Here I determine the biaxial strain in the (0001) plane at which TaGe2Sb (R3m) reaches a Fermi velocity of 3.327 ×10⁵ m/s, within 0.010 ×10⁵ m/s, by calculation with PBE in CP2K 2026.2. Runs are only possible at 0, +1, +2 and +3 %.

Starting at 0 %, I get 3.551 ×10⁵ m/s. Starting from the extreme setting gave a value that is too high, so I move inward to +1 %. The result is 3.477 ×10⁵ m/s. A linear estimate from the last two runs puts the target at about +3.0 %. I use the nearest setting, +3 %, and obtain 3.330 ×10⁵ m/s. That is close enough to the target of 3.327 ×10⁵ m/s, and I stop.